For AlInAs2 (P3m1), find the biaxial strain in the (11-20) plane at which the mean nearest-neighbour distance comes to 2.5027 Å within 0.0020 Å. Each run is a calculation with LAK in VASP 6.6.1. At settings other than -3, -2, -1 and 0 %, no runs are possible.

The first run, at 0 %, gives 2.5343 Å. Here the value is too high. It is known that stretching a crystal usually moves its atoms apart, so −1 % is chosen next. The run gives 2.5179 Å.

A straight line through the last two runs reaches the target at about −1.9 %. The nearest available setting is −2 %, which gives 2.5027 Å. Since this lies within the tolerance of the target value, no further runs are needed.